Using PBEsol in VASP, we calculate the net spin moment per atom of 13 films that contain manganese one at a time until we find one at 1.16 μB, within 0.05 μB.

The table below lists the density of states near the Fermi level of each candidate, taken from earlier calculations.

| candidate | crystal structure | film | DOS within 0.2 eV of the Fermi level (states/eV per atom) |
|---|---|---|---|
| MnCrAs2(010) | Pmc2_1 | 18.2 Å | 0.645 |
| MnFeNiPt(110) | P4mm | 9.5 Å | 0.841 |
| MnCo3(001) | – | 8 Å, Mn at the surface | 1.284 |
| YMnSi(100) | P4/nmm | 7.8 Å | 0.960 |
| Mn2Fe3(010) | Fmmm | 7.8 Å | 1.395 |
| Mn3As2(010) | C2/m | 3.5 Å | 0.686 |
| MgMn2GaGe2(100) | – | 8 Å, Ga at the surface | 0.565 |
| Mn2CoPd(110) | P4/mmm | 4.1 Å | 1.127 |
| MnCo2Si(110) | Heusler | 7.9 Å | 0.702 |
| Ba3Mn6As2P4(101) | – | 11 Å, As at the surface | 0.713 |
| Mn3Ge(0001) | P6_3/mmc | 8.2 Å | 1.488 |
| MnGaCo2(110) | Heusler | 8.0 Å | 0.976 |
| MnFeGe2(100) | P2_1 | 4.6 Å | 0.734 |

We let earlier results guide the search. For films that contain manganese, those with a higher density of states near the Fermi level have mostly shown a larger net spin moment per atom. We started with MnCrAs2(010), which gives 0.87 μB. This falls short of the target. A candidate with a higher density of states near the Fermi level is needed, and MnFeNiPt(110), with a density of states near the Fermi level of 0.841 states/eV per atom, gives 1.92 μB. From a linear estimate through the last two points, the target corresponds to a density of states near the Fermi level near 0.699 states/eV per atom. The closest candidate left is MnCo2Si(110), at 0.702 states/eV per atom, which yields 1.10 μB. A straight line through the last two results puts the target at a density of states near the Fermi level of about 0.712 states/eV per atom. Of the remaining candidates, Ba3Mn6As2P4(101) (0.713 states/eV per atom) comes nearest, and it gives 0.73 μB. Against the rule of thumb, Ba3Mn6As2P4(101) takes us further from the target. Clearly the density of states near the Fermi level is not the only factor. Since the value is too low, we picked MnFeGe2(100), which has a higher density of states near the Fermi level of 0.734 states/eV per atom. The result is 1.13 μB. That matches the target of 1.16 μB within the tolerance, and the search ends after five runs.